Using PBEsol in VASP 6.6.1, we calculate the density of 12 crystals of space group P31m one by one until one reaches 4.860 g/cm³ within 0.100 g/cm³. Each candidate's mean atomic mass is known beforehand:

```
candidate        mean atomic mass (u)
Si3Ge2PbC6                      42.40
Al2Ga3InP3N3                    42.74
Pt6Si2Ge                       144.36
Mg3Si2GeAs6                     54.27
Si2SnC                          46.72
ZnCd5O6                         60.29
ScAl3In2N6                      36.63
Al2InB3N6                       23.77
YSc3Ga3In2As9                   74.27
Mg3Zn3Cd4Hg2S12                 62.69
Mg3Zn6Cd3Se11S                  70.97
Sc5AlN6                         27.98
```

The choice is guided by earlier results for crystals of space group P31m: there, a higher mean atomic mass mostly means a higher density.

We start with Al2Ga3InP3N3. Its density comes out as 4.489 g/cm³. This is too low, so next is a crystal with a higher mean atomic mass: Si2SnC, with 46.72 u. It gives 4.509 g/cm³. The result is below the target, so the next candidate has a higher mean atomic mass. Mg3Si2GeAs6, at 54.27 u, gives 3.704 g/cm³. Mg3Si2GeAs6 breaks the rule of thumb, moving the result away from the target. So mean atomic mass is not all that counts, and the search goes on. Since the value is too low, we pick Mg3Zn3Cd4Hg2S12, whose mean atomic mass is higher at 62.69 u. The result is 4.547 g/cm³. A straight line through the last two results meets the target at a mean atomic mass of about 65.82 u, so we calculate Mg3Zn6Cd3Se11S, the nearest remaining at 70.97 u, and get 4.821 g/cm³. That matches the target of 4.860 g/cm³, so this crystal is the one sought. The search ends after five runs.